Finding the strain along [001] under uniaxial stress that gives PtIrWMo (Pmm2) a chosen uniaxial stress

The uniaxial stress of PtIrWMo (Pmm2) is to be brought to −5.246 GPa, within 0.900 GPa, by choosing the strain along [001] under uniaxial stress. PBE calculations in VASP are used. Calculations are available only at -2, -1, +1 and +2 %.

The first run is made at −2 %. The result is −10.104 GPa. The result so far was too low. Since more stretching needs more tensile stress, the next run used +1 %. It gave 4.435 GPa. By a linear estimate, the target lies at about −1.0 %. The run is made at −1 %, the nearest possible setting. It yields −4.854 GPa. This is close enough to the target. The search took three runs in all.

Each run described above is listed below. The rows follow the order of the runs.

```
strain (%)  uniaxial stress (GPa)
−2                        −10.104
1                           4.435
−1                         −4.854
```